## Biaxial strain in the (0001) plane needed for a target minimum direct gap in BiSbTeSe2 (R3m)

At which biaxial strain in the (0001) plane does BiSbTeSe2 (R3m) have a minimum direct gap of 0.275 eV, within 0.005 eV? To be answered by PBE+D3(BJ) calculations in GPAW 26.7.0. Runs are available only at -1.2, 0, +1.2 and +2.4 %.

Initial setting +1.2 %, result 0.305 eV. High by more than the tolerance. Second point at -1.2 %: 0.375 eV. Estimate by straight line: +2.2 %. Next run at +2.4 %: 0.274 eV. The result is close enough to 0.275 eV. Search ends.